The question here is at which strain along [001] under uniaxial stress the density of Ti4Si3Ge (Fmmm) reaches 4.82 g/cm³, within 0.01 g/cm³, and we answer it with r2SCAN calculations in VASP 6.6.1. We're limited here, because the only settings available for a run are -2.4, -1.2, 0, +1.2 and +2.4 %.

We start at 0 %, which gives 4.87 g/cm³. What we have so far is too high. Physics helps here: stretching a crystal usually lowers its density. Following that, the next setting is +1.2 %, and it gives 4.85 g/cm³. The linear estimate from the last two runs is about +3.0 %. We take +2.4 %, as close as we can get, which gives 4.82 g/cm³. That is within the tolerance of the target, so the search stops here.